### Search over pressure for a chosen volume per atom of AlGa3O6 (Cm)

At which pressure does the volume per atom of AlGa3O6 (Cm) reach 10.31 Å³, within 0.03 Å³? I answer this with PBE calculations in Quantum ESPRESSO. The available settings are 0, 2.5, 5, 7.5 and 10 GPa. I cannot run the calculation at any other value.

I start at 0 GPa, which gives 10.59 Å³. So far the result has been too high. Pressure lowers the volume per atom, which is why I chose 2.5 GPa for the next run. The result was 10.44 Å³. Drawing a straight line through the last two points, I expect the target at about 4.7 GPa. The run at 5 GPa, the nearest setting, gives 10.29 Å³. With that, the target is met and no further runs are needed.